There are 12 crystals that contain carbon to choose from. We want one with an elastic constant C11 of 386 GPa, give or take 10 GPa. We calculate one candidate at a time with PET-MAD-S 1.6 in UPET 0.3.1. The table below lists the formation energy of each candidate. These values come from earlier calculations.

```
candidate   structure  formation energy (eV/atom)
Sc2CN          P4/mmm                     −1.2512
HfTa2CN2         P3m1                     −1.1781
TaSbC2           P3m1                      0.5191
Sb2CS             R3m                      0.7316
HfTi2CN2         I4mm                     −1.7101
Si2Ge3Sn2C        R3m                      0.2638
Mg2MoC2F        P-6m2                     −0.8441
NbSi2C3          P3m1                     −0.1054
V3W2C5          I-4m2                      0.1422
Lu6ZnPbC2      P4/mmm                     −0.6031
Al2TeC            R3m                     −0.0717
ZrHfCN         P4/mmm                     −1.5678
```

Earlier results for crystals that contain carbon show a trend. Those with a higher formation energy mostly have a lower elastic constant C11. I used this to choose the next candidate.

The first candidate is HfTi2CN2. Its elastic constant C11 comes out as 466 GPa. The value is too high, so the next crystal needs a higher formation energy. We try HfTa2CN2 (−1.1781 eV/atom) and get 381 GPa. That matches the target of 386 GPa within the tolerance. The search ends with this crystal.